## Adjusting biaxial strain in the (100) plane in Cu2HgI4 (I-42m) until the strain normal to the plane matches the target

I am searching for the biaxial strain in the (100) plane that brings the strain normal to the plane of Cu2HgI4 (I-42m) to -2.6 %, within 0.3 %. Each run is a MACE-MPA-0 calculation in MACE 0.3.16. The settings open to me are -2.4, -1.2, +1.2 and +2.4 %, and nothing else.

Run 1 at -1.2 %: 1.3 %.
Result is too high. From physics, a crystal that is stretched in a plane usually gets thinner across it. Next I ran +2.4 %, and it gave -2.7 %.
This is within tolerance, so the search ends after two runs.
Exactly -2.6 % would come at about +2.31 %, interpolating between runs.